### Bismuth-doped crystals that contain germanium screened by maximum gap near the Fermi level

This search looked among 12 bismuth-doped crystals that contain germanium for one with a maximum gap near the Fermi level of 0.26 eV, within 0.06 eV. Candidates were calculated one after another using PBE in GPAW.

The table below lists the distance to the site's neighbours of the candidates, taken from earlier calculations.

| candidate | crystal structure | defect | mean distance to neighbours (Å) |
|---|---|---|---|
| SiGeSnN4 | Cm | Bi-doped, cell of 28 atoms | 2.2386 |
| Si3Ge5 | P3m1 | Bi-doped, cell of 72 atoms | 2.6976 |
| Si3Ge3N8 | Pm | Bi-doped, cell of 28 atoms | 2.1214 |
| Si5Ge3 | Cm | Bi-doped, cell of 32 atoms | 2.6916 |
| GeSnO4 | Cmmm | Bi-doped, cell of 24 atoms | 2.1833 |
| Si4Ge | Cm | Bi-doped, cell of 30 atoms | 2.6766 |
| SiGe | Pmma | Bi-doped, cell of 32 atoms | 2.6989 |
| Si5Ge | P-3m1 | Bi-doped, cell of 36 atoms | 2.6597 |
| Si5Ge3C2 | C2 | Bi-doped, cell of 30 atoms | 2.4082 |
| HfGeO4 | P6_3mc | Bi-doped, cell of 36 atoms | 2.0903 |
| SiGeS4 | I-4 | Bi-doped, cell of 30 atoms | 2.6120 |
| Si5GeN8 | Pm | Bi-doped, cell of 42 atoms | 2.1322 |

In earlier results for bismuth-doped crystals that contain germanium, those with a larger distance to the site's neighbours mostly had a smaller maximum gap near the Fermi level, and this trend guided the search.

The first candidate was Bi-doped Si5Ge3C2, with a maximum gap near the Fermi level of 0.38 eV.

This was too high, so a crystal with a larger distance to the site's neighbours came next: Bi-doped SiGeS4, with a distance to the site's neighbours of 2.6120 Å. It gave 1.38 eV.

Against expectation from the distance to the site's neighbours, the result for Bi-doped SiGeS4 moved away from the target. The search continued with other candidates. To bring the value down, a larger distance to the site's neighbours was needed. Bi-doped SiGe, with a distance to the site's neighbours of 2.6989 Å, came next and gave 0.27 eV.

This crystal satisfied the target within the tolerance, and no further candidates were checked.